### Selection by band gap among crystals of space group C2/c

Which of 8 crystals of space group C2/c has a band gap of 1.424 eV, within 0.200 eV? To answer this, the band gap is computed for each candidate in turn, with r2SCAN in VASP. Structural relaxation preceded these calculations and was performed with PBE. The following table gives the known mean atomic mass of every candidate.

| candidate | mean atomic mass (u) |
|---|---|
| Hf3NbN4 | 86 |
| V2O5 | 26 |
| Si2Ge | 43 |
| Sc3InN4 | 38 |
| GeO2 | 35 |
| PtRu2 | 132 |
| RbFeTe2 | 99 |
| Na4B2O5 | 18 |

In selecting candidates, use was made of the observation that crystals of space group C2/c with a higher mean atomic mass mostly have a smaller band gap, according to earlier results.

1. Si2Ge is calculated first and gives 0.605 eV.
2. The result lies below the target, so Na4B2O5, whose mean atomic mass is lower at 18 u, is calculated next. It yields 4.284 eV.
3. The straight line through the two latest results indicates a mean atomic mass of about 37 u. Among those left, Sc3InN4, at 38 u, is nearest. It yields 1.521 eV.

As the result lies within the tolerance, the search ended with this crystal.